Finding a crystal with a chosen minimum direct gap among crystals that contain silicon

In this example we had 12 crystals that contain silicon and wanted to find one with a minimum direct gap of 5.849 eV, within 0.200 eV. We calculated the minimum direct gap with r2SCAN-L in VASP, one candidate at a time. We began by looking up the mean nearest-neighbour distance of each candidate, which earlier calculations had already provided. These values are collected here.

| candidate | structure | mean nearest-neighbour distance (Å) |
|---|---|---|
| Ga2SiS | I-42d | 2.393 |
| SiS2 | P3_221 | 2.137 |
| SiO2 | P4_12_12 | 1.615 |
| Lu2Si2O7 | C2/m | 1.734 |
| SiSe2 | C222_1 | 2.289 |
| Si3SnO8 | Cmmm | 1.807 |
| Cu2SiS3 | Cmc2_1 | 2.171 |
| HfTi2SiC4 | P3m1 | 1.988 |
| Ga2CdSiAs4 | I-42m | 2.428 |
| SiGe | P-3m1 | 2.383 |
| SiGeSn2O8 | I-4m2 | 1.760 |
| HfSiO4 | I4_1/amd | 1.707 |

Our choice was guided by earlier results for crystals that contain silicon. In those, a larger mean nearest-neighbour distance had mostly come with a smaller minimum direct gap.

As the first candidate we took Cu2SiS3. The result was 1.627 eV. Since the value was too low, the next candidate needed a smaller mean nearest-neighbour distance. We took SiO2 (1.615 Å), which gave 5.988 eV. That was close enough, and we had found the crystal we were after.